The aim was to find, among 11 crystals with the zinc-blende structure, one whose minimum direct gap is 3.264 eV to within 0.100 eV. I used PW91 in Quantum ESPRESSO 7.5 and calculated one candidate at a time.

The known mean atomic mass of the candidates is as follows.

```
candidate,mean atomic mass (u)
ZnS,49
CdS,72
AlP,29
BAs,43
SiC,20
ZnTe,96
HfC,95
CdSe,96
InP,73
ZnSe,72
ZnO,41
```

For crystals with the zinc-blende structure, earlier results indicate that a higher mean atomic mass mostly goes with a smaller value of minimum direct gap, and I chose the candidates with this in mind.

A first run for HfC gives 0.324 eV.

The result lies below the target, so the next candidate was BAs, with a lower mean atomic mass of 43 u. Its result is 3.278 eV.

So this is the crystal that the search was meant to find, reached after two runs.